Using PBE+D3(BJ) in GPAW 26.7.0, we determine the biaxial strain in the (0001) plane at which PtSe2 (CdI2 type) attains a Fermi velocity of 4.649 ×10⁵ m/s, to within 0.030 ×10⁵ m/s. We compute this quantity only at -3, -2, -1 and 0 %.

A first calculation at 0 % gives 4.806 ×10⁵ m/s. Because the first run sits at an extreme setting and its value exceeds the target, every remaining candidate lies on one side. The next run uses −2 % and yields 4.566 ×10⁵ m/s.

A straight line through the last two runs reaches the target at about −1.3 %. The nearest available setting, −1 %, gives 4.699 ×10⁵ m/s. Between −2 % and −1 %, two adjacent settings, the result passes through the target of 4.649 ×10⁵ m/s without either run landing within the tolerance. The better of the two is −1 %, at 4.699 ×10⁵ m/s. A linear estimate puts the crossing at roughly −1.4 %.